Finding the right pressure for the mean nearest-neighbour distance of InCu2 (P6_3/mmc)

To find the pressure at which InCu2 (P6_3/mmc) has a mean nearest-neighbour distance of 2.559 Å (within 0.003 Å), I did a series of PBEsol runs with GPAW 26.7.0. The calculations can only be run at 0, 2.5, 5 and 7.5 GPa.

To begin with I did a run at 0 GPa and got 2.569 Å. So far the value had come out too high. As pressure usually brings the atoms closer together, the sensible next step was 2.5 GPa, and that run gave 2.552 Å. None of the available settings gets within the tolerance. The target of 2.559 Å sits between the results for 0 GPa and 2.5 GPa, adjacent settings, and the better of them is 2.5 GPa with 2.552 Å. A linear interpolation suggests the target would be reached at about 1.5 GPa.